Goal for GaInAs2 (P3m1): find the biaxial strain in the (11-20) plane at which its mean nearest-neighbour distance reaches 2.5273 Å, within 0.0020 Å. We calculate this with PET-OMat-S+D3(BJ) in UPET. The available settings are limited to -0.75, 0, +0.75 and +1.5 %, and the answer must be sought among these.

The first run, at 0 %, gives 2.5131 Å.
+0.75 % is the next setting to try, since the current value is too low and stretching a crystal usually moves its atoms apart. It comes out at 2.5219 Å.
The linear estimate says about +1.21 %. We ran the nearest available setting, +1.5 %, and got 2.5309 Å.
Neither +0.75 % nor +1.5 % gets within the tolerance of the target, although 2.5273 Å lies between their results and the two settings are neighbours. The nearer one is +1.5 %, with 2.5309 Å. A straight line through both results crosses 2.5273 Å at about +1.20 %.